Exercise: search 10 crystals that contain nitrogen for a minimum direct gap of 1.83 eV. The tolerance is 0.10 eV. We calculate one candidate at a time with HSE06@PBE in GPAW. The crystal structures were relaxed beforehand with PBE.

The mean atomic mass of each candidate is already known. It is listed below.

| candidate | mean atomic mass (u) |
|---|---|
| MgGeSn2N4 (C2) | 48.8 |
| AlGa5N6 (R3) | 38.3 |
| Al2InN3 (Cmc2_1) | 35.1 |
| AlGaSb2N4 (Pm) | 49.5 |
| AlBN2 (P-4m2) | 16.5 |
| Al2GaIn3N6 (Cm) | 46.0 |
| LiYNCl (R3m) | 36.3 |
| Hf3Si3N8 (Imm2) | 52.3 |
| AlGa2P2N (Imm2) | 40.4 |
| Ga2In3BN6 (P3m1) | 48.2 |

Earlier results give us a guide for crystals that contain nitrogen. In them, the mean atomic mass and the minimum direct gap mostly move in opposite directions. So a higher mean atomic mass points to a smaller minimum direct gap. A first calculation for Al2InN3 yields a minimum direct gap of 3.31 eV. This is too high. So we choose a crystal with a higher mean atomic mass: Al2GaIn3N6, with 46.0 u. It gives 1.83 eV. The tolerance is met. We have found the crystal after two runs.